Which of 14 crystals of space group Immm that contain oxygen has a density of 8.11 g/cm³, within 0.10 g/cm³? To answer this, the density is calculated candidate by candidate at the MACE-MPA-0 level using MACE. The mean atomic mass, already known for every candidate, is listed below.

| candidate | mean atomic mass (u) |
|---|---|
| TiGe3O8 | 33 |
| Ti2GeSnO8 | 35 |
| Mg2NiO3 | 26 |
| SiGeSn2O8 | 39 |
| BaY2NiO5 | 50 |
| Mg3Cd2O5 | 38 |
| Y2TaNbO8 | 48 |
| V2MoSnO8 | 37 |
| SrMg2O3 | 31 |
| GeSn3O8 | 46 |
| CuPb2O3 | 88 |
| IrRu3O8 | 52 |
| Ca2Zn3O5 | 36 |
| Ca2Cu3O5 | 35 |

Earlier results for crystals of space group Immm that contain oxygen indicate that those with a higher mean atomic mass mostly also have a higher density, and this trend guides the choice of candidates.

The first candidate, Y2TaNbO8, gives a density of 5.87 g/cm³. The result is below the target, so CuPb2O3, with a higher mean atomic mass of 88 u, is calculated next and gives 9.31 g/cm³. Since the result lies above the target, the next candidate should have a lower mean atomic mass. The choice is IrRu3O8 (52 u), giving 7.85 g/cm³. On the basis of the results obtained and the rule guiding the search, the sought crystal is expected to have a mean atomic mass between 52 u and 88 u. None of the remaining untested candidates falls within this interval, and the search therefore ends without a match after three runs. The closest result was obtained for IrRu3O8, at 7.85 g/cm³.